Looking through tin-doped crystals for a suitable substitution energy

Using VASP 6.6.1 with PBEsol, the substitution energy is calculated for one candidate at a time, to find which of 11 tin-doped crystals has a value of 0.861 eV, within 0.090 eV.

The following table shows the change in volume per atom of the candidates, which is known from earlier calculations.

```
candidate,crystal structure,defect,change in volume (%)
Be2SiGeP4,I-4,"Sn-doped, cell of 32 atoms",2.20
Sb,R-3m,"Sn-doped, cell of 32 atoms",-0.66
Ga2InBAs4,Pm,"Sn-doped, cell of 32 atoms",1.88
Ir2SbAsS2,P2_1,"Sn-doped, cell of 24 atoms",0.06
InAgAu,half-Heusler,"Sn-doped, cell of 24 atoms",0.00
Ca2Mg3In,R-3m,"Sn-doped, cell of 24 atoms",-0.76
Ti3CN2,P-3m1,"Sn-doped, cell of 24 atoms",2.78
Al3In2AsP4,R3m,"Sn-doped, cell of 40 atoms",-0.09
Tl,hcp,"Sn-doped, cell of 36 atoms",-0.30
Mo,bcc,"Sn-doped, cell of 32 atoms",0.85
Zr2CuSb3,P-4m2,"Sn-doped, cell of 24 atoms",0.20
```

Previous results for tin-doped crystals indicate that the substitution energy is mostly higher where the change in volume per atom is larger. This relation guided the search.

1. The first calculation is for Sn-doped Be2SiGeP4 and gives 2.139 eV.
2. This is too high, so the next candidate has a smaller change in volume per atom: Sn-doped Ga2InBAs4, with 1.88 %. It gives 0.847 eV.

With this value inside the tolerance, this crystal is the one that was looked for.